## A search over volume per atom for a target pressure in Co (Pm-3m)

We want to find the volume per atom at which Co (Pm-3m) has a pressure of −15 GPa, to within 2 GPa. The calculations are done with PBE in the unnamed code. No settings other than 10.974, 11.451, 12.406 and 13.36 Å³ can be used for a run.

At 12.406 Å³, the first calculation gives −6 GPa. Known from physics: a smaller volume means a higher pressure. With the current value too high, the search moves to 13.36 Å³ and obtains −16 GPa. The target is reached within the tolerance after two runs, and the search is complete. Between the runs, an interpolation puts the exact target of −15 GPa near 13.265 Å³.